For Al5Ni2IrRu2 (P4mm), the biaxial strain in the (001) plane that gives a volume per atom of 13.28 Å³, within 0.02 Å³, is sought here with MACE-MPA-0 in MACE 0.3.16. The accessible settings are limited to 0, +0.75, +1.5 and +2.25 %, and no intermediate values can be run.

The search starts at 0 %, which gives 13.01 Å³. At this stage the value is too low. Given that stretching a crystal usually gives it more volume, +1.5 % is the setting to try next, and it gives 13.27 Å³. That result lies within the tolerance, so the search stops here after two runs.